I used EAM in LAMMPS to find which of 10 crystals of space group P4/nmm reaches an elastic constant C44 of 93 GPa. The tolerance was 1 GPa, and each run covered one candidate.

I looked up the volume per atom for each candidate in earlier calculations. The table below lists them.

```
candidate  volume per atom (Å³)
CoCu                      11.51
NiPd                      13.03
CoNiPd4                   13.70
CoNiPt                    12.02
CoAg                      14.22
TiCuW                     15.36
Ti2NiCu                   14.54
Ti2CoCu                   14.53
Cu2Ag3                    15.29
TiTaCu                    16.16
```

I went by a trend seen in earlier results for crystals of space group P4/nmm. Those with a larger volume per atom mostly have a lower elastic constant C44.

The search began with CoNiPd4. That gives 82 GPa. The value is too low. Next came CoNiPt, with a smaller volume per atom of 12.02 Å³. That gives 93 GPa. This is the one. The search among the crystals stops here.